One candidate at a time, PET-MAD-S 1.6 runs in UPET look for a crystal among 11 crystals of space group P4/nmm that contain fluorine with a mean nearest-neighbour distance of 2.587 Å, within 0.020 Å. Known mean atomic mass of the candidates:

```json
[
  {"candidate": "BaCdBiF", "mean atomic mass (u)": 119},
  {"candidate": "CaCdPF", "mean atomic mass (u)": 51},
  {"candidate": "YTeF", "mean atomic mass (u)": 79},
  {"candidate": "SrCaF4", "mean atomic mass (u)": 34},
  {"candidate": "CaClF", "mean atomic mass (u)": 32},
  {"candidate": "BaSrF4", "mean atomic mass (u)": 50},
  {"candidate": "BaIF", "mean atomic mass (u)": 94},
  {"candidate": "BaClF", "mean atomic mass (u)": 64},
  {"candidate": "SrClF", "mean atomic mass (u)": 47},
  {"candidate": "SrZnNF", "mean atomic mass (u)": 47},
  {"candidate": "CaBrF", "mean atomic mass (u)": 46}
]
```

Since a higher mean atomic mass has mostly meant a larger mean nearest-neighbour distance for crystals of space group P4/nmm that contain fluorine in earlier results, the next candidate is picked by its mean atomic mass.

The search starts with BaCdBiF, which gives 2.834 Å. The result is too high. Next comes YTeF, whose mean atomic mass is lower (79 u). It gives 2.702 Å. The linear estimate from the last two results is a mean atomic mass of about 44 u. The closest remaining candidate is CaBrF, at 46 u: 2.583 Å. This is the crystal that was wanted, and the search ends.